At which biaxial strain in the (001) plane does the strain normal to the plane of Fe7Ni (C2/m) come to -1.17 %, within 0.10 %? We find out with LDA in VASP 6.6.1. We can run the calculation only at -2, -1, +1 and +2 %.

We start at -2 %. The result is 1.33 %. Our current result is too high. Because a crystal that is stretched in a plane usually gets thinner across it, we choose +1 % next. That run gives -0.59 %. The linear estimate from the last two runs is about +1.9 %. The nearest setting we can use is +2 %. The result is -1.15 %. This lies within the tolerance of the target, so the search ends.